Which of 12 crystals that contain gallium has a band gap of 0.659 eV, within 0.060 eV? This was determined by calculating the band gap of one candidate at a time in SIESTA with vdW-DF-cx. Prior to these calculations, the geometries were relaxed using another method, PBEsol. Values of mean atomic mass are known in advance for all candidates and are shown below.

```
candidate     structure  mean atomic mass (u)
Sr2GaSbO6          I4/m                  46.3
ScGaNi2         Heusler                  58.0
GaFe2Sb          Pmn2_1                  75.8
Al2GaInO6            Cm                  33.5
Al2Ga2As3N           Pm                  54.0
Y4AlGaIn4N10       P2/m                  52.6
Ga2CoO4          spinel                  37.5
MnGaCo2         Heusler                  60.6
AlGa2In3N6         P31m                  49.6
Ga3AsP2          Cmc2_1                  57.7
Ga3AsPN              Cm                  54.8
GaAlP2            I-42d                  39.7
```

Previous results on crystals that contain gallium were used as a guide. For these, a higher mean atomic mass has mostly been accompanied by a smaller band gap.

Starting with Al2Ga2As3N, a value of 0.000 eV is found. To bring the result up, Sr2GaSbO6 was tried, having a lower mean atomic mass of 46.3 u. It gives 1.457 eV. From a straight line through the two most recent results, a mean atomic mass of about 50.5 u is expected to meet the target. AlGa2In3N6, with 49.6 u, is nearest among those left and yields 0.661 eV. With the target of 0.659 eV matched within tolerance, the search ends at this crystal after three runs.